This section searches for the strain along [110] under uniaxial stress at which CuI (P4/nmm) has a transverse strain of -0.77 %, within 0.09 %. The runs use optB88-vdW in VASP. Results are available for -2, -1, +1 and +2 %, and nowhere in between.

First, at -2 %: 1.15 %. The value so far is too high. Since a crystal that is stretched in one direction usually shrinks across it, the next run uses -1 %, which gives 0.55 %. A straight line through the last two runs reaches the target at about +1.2 %. The nearest available setting is +1 %, which gives -0.52 %. The change went the right way and fell short, so the search continues to +2 %, where the result is -0.98 %. The search ends without a match. Results for the neighbouring settings +1 % and +2 % enclose the target of -0.77 %, yet both fall outside the tolerance. Of the two, +2 % comes closest, at -0.98 %. Linear interpolation places the target at about +1.5 %.